Setting biaxial strain in the (001) plane to reach a chosen mean nearest-neighbour distance in Na5LiS6 (Amm2)

This brief records a search for the biaxial strain in the (001) plane that brings the mean nearest-neighbour distance of Na5LiS6 (Amm2) to 2.515 Å, to within 0.001 Å, using PBE as implemented in SIESTA 5.4.2. The runs were restricted to -2.25, -1.5, -0.75 and 0 %, and no other settings can be evaluated.

The run at 0 % returns 2.521 Å. At this stage the result is too high. It is known that stretching a crystal usually moves its atoms apart. The search therefore moves to -1.5 %, where the value is 2.515 Å. This lies within the tolerance, and the search ends here.